Which of the crystals of three elements has the wanted effective hole mass

Which of 14 crystals of three elements reaches an effective hole mass of 0.9 mₑ, within 0.1 mₑ? PBE+D3 calculations in CP2K 2026.2 test one candidate at a time. The structures were relaxed beforehand with PBE+D3(BJ), a different method. Earlier calculations already provide the minimum direct gaps of the candidates, shown here:

```
candidate  structure  minimum direct gap (eV)
In6Se5S           Cm                      0.3
Rb5PBr2       P4/mmm                      0.6
SbSBr           Pnma                      1.8
GaInSe2          R3m                      0.3
SnSeS             Cm                      0.8
GaIn3Se4          Pm                      0.3
As4P3Cl3          Pc                      0.7
CdSn3O4         P4mm                      1.2
Ga3InS4         P3m1                      1.2
Ga3InSe4        P3m1                      0.5
Al3Ga5Se8       P3m1                      1.2
InClO           Pmmn                      2.6
Ga3InSe4          Cm                      0.5
Sn3Se5S         P3m1                      0.8
```

Among crystals of three elements, those whose minimum direct gap is larger have mostly shown a larger effective hole mass in earlier results. The search uses this as a guide.

First candidate: In6Se5S, with an effective hole mass of 0.1 mₑ.

Since the result falls short of the target, the next candidate is chosen with a larger minimum direct gap. This is CdSn3O4, with a minimum direct gap of 1.2 eV, and its calculation yields 0.9 mₑ.

The result for CdSn3O4, 0.9 mₑ, lies close enough to 0.9 mₑ. This took two runs.